Among 15 crystals with the cubic perovskite structure that contain oxygen, I search for a density of 5.9 g/cm³ within 0.1 g/cm³, using AM05 in VASP for one candidate after another.

The mean atomic mass of each candidate is already known and is listed below.

```
candidate,mean atomic mass (u)
BaSnO3,60.81
PbTiO3,60.61
CaTiO3,27.19
AlBiO3,56.79
SnPbO3,74.78
NaTaO3,50.39
LaScO3,46.37
LaCrO3,47.78
BaTaO3,73.26
NbPbO3,69.62
SrPbO3,68.56
LaVO3,47.57
AlInO3,37.96
BaTiO3,46.64
TaAgO3,67.36
```

In earlier results for crystals with the cubic perovskite structure that contain oxygen, the density mostly rises with the mean atomic mass, so a higher mean atomic mass points to a higher density. I picked candidates on that basis.

SnPbO3 comes first, and its density is 9.2 g/cm³. Since the value is above the target, I choose LaScO3, whose mean atomic mass is lower at 46.37 u. Its result is 5.9 g/cm³. This is the crystal I was looking for.